To find the shear strain between [1-100] and [11-20] that brings the band gap of BeCd3SeS3 (R3m) to 2.700 eV (within 0.005 eV), I ran a series of mBJ calculations in VASP 6.6.1. I took the crystal structures from an earlier relaxation with r2SCAN and did not relax them again. The only settings I can do runs at are 0, +1.5, +3 and +4.5 %.

I started at 0 % and got 2.759 eV. With the first run placed at one end of the range of settings and its result too high, all remaining candidates lie on a single side. Among them, +3 % comes next, and it gives 2.699 eV. This is close enough to 2.700 eV, so no further runs were needed. For exactly 2.700 eV, interpolation between the runs gives about +2.95 %.